Finding a crystal with the right density among crystals of space group P2_1/c

Among 12 crystals of space group P2_1/c, we are looking for one with a density of 10.038 g/cm³, within 0.300 g/cm³. We compute the density for one crystal after another, using PET-OMat-S in UPET 0.3.1.

The mean atomic mass is known for each crystal on the list:

```
candidate  mean atomic mass (u)
MgP4                      29.64
TiVO4                     27.13
NaMnF4                    25.65
ZnCuS4                    42.86
K5SnAs3                   59.89
RuOsP4                    69.20
OsSbSe                   130.32
NaSb                      72.38
Na2CuF4                   26.50
SnPS3                     49.17
NiPtAs4                   92.24
OsSbS                    114.68
```

We can use a trend from earlier results: among crystals of space group P2_1/c, the mean atomic mass and the density mostly rise together. So when the density should be higher, we pick a candidate whose mean atomic mass is higher.

Starting with MgP4, the density is 2.483 g/cm³. As the result falls short of the target, OsSbS, with a higher mean atomic mass of 114.68 u, is calculated next and gives 10.034 g/cm³. So OsSbS is our crystal, with 10.034 g/cm³, close enough to 10.038 g/cm³. We needed two runs.